Search among 12 crystals that contain tungsten for a Debye temperature of 531 K, within 10 K. Method: PET-OMat-S in UPET 0.3.1, one candidate per run.

Volume per atom from earlier calculations, by candidate:

```
candidate,structure,volume per atom (Å³)
Ta2W4CN5,Cm,10.612
Co3Cu3W2,Amm2,12.236
ZrNbW2N4,Pmm2,10.783
Co3W,Cu3Au type,11.574
Nb2W3Mo3,R-3m,16.466
Ta3W2C5,C2/m,10.939
ZrHf2WC4,C2/m,11.991
Ga12W,Im-3,17.717
CrNi10W,Cm,11.240
WGe,WC type,15.931
Cr3Al2WC2,P3m1,11.798
TaCr2WN2,P4mm,11.004
```

Among crystals that contain tungsten, a larger volume per atom mostly goes with a lower Debye temperature, according to earlier results. The search uses this.

The first candidate is CrNi10W, with a Debye temperature of 413 K. Below target. Ta2W4CN5, whose volume per atom is smaller at 10.612 Å³, gives 525 K. This is the crystal that was sought. The search ends.